Control of the biaxial strain in the (0001) plane to set the mean nearest-neighbour distance of Mo4Te3Se5 (P3m1)

At which biaxial strain in the (0001) plane does Mo4Te3Se5 (P3m1) attain a mean nearest-neighbour distance of 2.5847 Å (tolerance 0.0010 Å)? This is addressed with PBE+D3(BJ) calculations performed in GPAW. Calculations are available only at the following settings: 0, +1.2, +2.4 and +3.6 %.

An initial run at 0 % gives 2.5762 Å. The result so far is too low. Given that stretching a crystal usually moves its atoms apart, +1.2 % is chosen next and yields 2.5843 Å. This agrees with the target within the tolerance. The search ends after two runs.